Goal: a formation energy of -2.129 eV/atom, within 0.100 eV/atom, among 13 crystals of four elements. The formation energy comes from PBEsol calculations in VASP, one candidate at a time.

Earlier calculations provide the mean nearest-neighbour distance for all candidates, listed here.

| candidate | structure | mean nearest-neighbour distance (Å) |
|---|---|---|
| ScMnNi2P2 | Pmn2_1 | 2.3337 |
| Hg4Te2SeS | P4/mmm | 2.9001 |
| VCuTeSe | Pmm2 | 2.4294 |
| NaAsIN | R3m | 2.5066 |
| SrTiNi2As2 | R3m | 2.4295 |
| Hf4Ni4GeSn3 | P-43m | 2.5702 |
| Ti2VMo2N5 | I4mm | 2.0766 |
| Sc3Zn2AlO8 | R-3m | 1.9850 |
| MoGeSnC | P3m1 | 2.1566 |
| YbLuAl2O6 | P-3m1 | 1.9216 |
| AlGaHgS4 | P2 | 2.3102 |
| SrCaCd2O4 | P4/mmm | 2.2819 |
| Cu5AuSn4Bi2 | Cm | 2.6282 |

For crystals of four elements, earlier results suggest that a larger mean nearest-neighbour distance mostly goes with a higher formation energy, and the choice of candidates follows this.

I start with AlGaHgS4, which gives -0.709 eV/atom.

Since the value is too high, a smaller mean nearest-neighbour distance is needed. YbLuAl2O6 has 1.9216 Å and gives -3.451 eV/atom.

The last two results, on a straight line, call for a mean nearest-neighbour distance near 2.1090 Å. Ti2VMo2N5 comes closest with 2.0766 Å and gives -1.147 eV/atom.

A linear estimate from the last two results gives a mean nearest-neighbour distance of about 2.0105 Å. The closest remaining candidate is Sc3Zn2AlO8 (1.9850 Å). Its result is -2.898 eV/atom.

Summary after four runs: the search found no crystal. With -2.129 eV/atom as the target, the search rule and the results in hand place the wanted mean nearest-neighbour distance between 1.9850 Å and 2.0766 Å, and no remaining candidate has a value there. The closest result was -2.898 eV/atom, for Sc3Zn2AlO8.